### Search of sheets that contain tellurium for a target electron affinity

Objective: identify which of 13 sheets that contain tellurium has an electron affinity of 4.277 eV, within 0.030 eV. The electron affinity is calculated with PBE+D3 in GPAW 26.7.0, one candidate at a time. Before these calculations, all structures had been relaxed with PBE+D3(BJ). For each candidate, band gap is already available from earlier calculations:

\begin{tabular}{lrr}
\hline
candidate & form & band gap (eV) \\
\hline
InTe & single layer & 1.616 \\
Bi2Sb2Te5Se & single layer & 0.812 \\
Li2TeO3 & single layer & 3.935 \\
Sb2Te3 & turned 180°, Te over Te & 0.596 \\
In2Te5 & 2 layers & 0.886 \\
CuTe2Cl & 2 layers & 0.445 \\
BiSbTeSe2 & 2 layers & 0.551 \\
BiSb3Te5Se & 2 layers & 0.355 \\
Bi3SbTe6 & single layer & 0.993 \\
BiSb3Te6 & 2 layers & 0.418 \\
BiSbTe3 & 2 layers & 0.513 \\
As2Te3 & single layer & 0.651 \\
Sb4Te3Se3 & single layer & 0.375 \\
\hline
\end{tabular}

The choice of candidate follows a trend seen in earlier results for sheets that contain tellurium. There, a larger band gap mostly comes with a smaller electron affinity.

The search starts with InTe, which gives 3.586 eV.

Since the value falls short of the target, Bi2Sb2Te5Se is chosen next for its smaller band gap of 0.812 eV. Result: 4.142 eV.

From a straight line through the two latest results, the target corresponds to a band gap of about 0.617 eV. The next candidate is Sb2Te3, at 0.596 eV, with a result of 3.926 eV.

Against the rule of thumb, Sb2Te3 moved the result away from the target. The band gap does not determine the outcome alone. The search goes on. To raise the value, a crystal with a smaller band gap is taken: BiSb3Te5Se, at 0.355 eV. Its result is 4.399 eV.

Joining the last two results by a straight line gives a band gap of roughly 0.417 eV for the target. The closest candidate left is BiSb3Te6, with 0.418 eV. It gives 4.309 eV.

Since the value exceeds the target, CuTe2Cl is chosen next for its larger band gap of 0.445 eV. Result: 4.294 eV.

This crystal meets the target of 4.277 eV within tolerance. The search ends after six runs.